# Finding a target change in volume per atom in gold-doped crystals

This search covers 8 gold-doped crystals. The target is a change in volume per atom of 2.177 %, within 0.060 %, and each candidate gets its own HISS run in the unnamed code. Earlier calculations provide the following values of distance to the site's neighbours for the candidates.

```
candidate  crystal structure                      defect  mean distance to neighbours (Å)
AgPd2Sn               P4/mmm  Au-doped, cell of 32 atoms                            2.862
Ni4W                    I4/m  Au-doped, cell of 30 atoms                            2.593
Ag2SiTe3              Cmc2_1  Au-doped, cell of 36 atoms                            2.749
Si3N4                 P6_3/m  Au-doped, cell of 42 atoms                            2.013
Pt2Ge                  P-62m  Au-doped, cell of 27 atoms                            2.852
AlPd                   P2_13  Au-doped, cell of 32 atoms                            2.811
In7Pd3                 Im-3m  Au-doped, cell of 40 atoms                            2.859
Ga5Ni                 I4/mcm  Au-doped, cell of 24 atoms                            2.701
```

For gold-doped crystals, those with a larger distance to the site's neighbours mostly have a smaller change in volume per atom. We use this to choose the next candidate.

First candidate: Au-doped AgPd2Sn, with 0.572 %. The value is below the target. We move to a smaller distance to the site's neighbours and try Au-doped Ni4W (2.593 Å), which gives 2.148 %. That matches 2.177 %. The search ends after two runs.